### Screening films with (10-10) faces by surface energy

Which of 15 films with (10-10) faces has a surface energy of 2.120 J/m², within 0.070 J/m²? I calculate the surface energy with SevenNet-0 in SevenNet 0.13.0, one candidate at a time. The table gives the mean nearest-neighbour distance of each candidate, taken from earlier calculations.

```
candidate	crystal structure	film	mean nearest-neighbour distance (Å)
AlN(10-10)	wurtzite	10.8 Å	1.85
InSb(10-10)	wurtzite	11.9 Å	2.84
MgZn2(10-10)	P6_3/mmc	8.9 Å	2.71
Zr2HfN3(10-10)	P-3m1	11.1 Å	2.19
CdPb2SeS2(10-10)	P-3m1	14.2 Å	2.76
Sc2AlN3(10-10)	P-3m1	10.8 Å	2.05
Cu3Sn(10-10)	P6_3/mmc	9.7 Å	2.58
MgPdO2(10-10)	R-3m	3.5 Å	2.00
MnBi(10-10)	NiAs type	11.2 Å	2.84
CoSe(10-10)	NiAs type	12.3 Å	2.40
ThAlRh(10-10)	P-62m	12.3 Å	2.73
GaAs(10-10)	wurtzite	13.8 Å	2.46
MoC(10-10)	NiAs type	5.0 Å	2.11
MgTe(10-10)	wurtzite	15.8 Å	2.78
NiS(10-10)	NiAs type	9.0 Å	2.28
```

In earlier results for films with (10-10) faces, the surface energy mostly falls as the mean nearest-neighbour distance rises, so a larger mean nearest-neighbour distance points to a lower surface energy. I picked candidates on that basis. My first calculation is for ThAlRh(10-10) and gives 1.063 J/m². Since the value is below the target, I choose NiS(10-10), whose mean nearest-neighbour distance is smaller at 2.28 Å. Its result is 0.123 J/m². Contrary to the rule of thumb, NiS(10-10) took the value further from the target. The mean nearest-neighbour distance clearly does not decide everything, and I go on. To bring the value up, I pick MgPdO2(10-10), with a smaller mean nearest-neighbour distance (2.00 Å), and get 0.809 J/m². The last result falls short, so I turn to AlN(10-10), whose mean nearest-neighbour distance of 1.85 Å is smaller. This gives 2.077 J/m². So this crystal is the one I was looking for, found after four runs.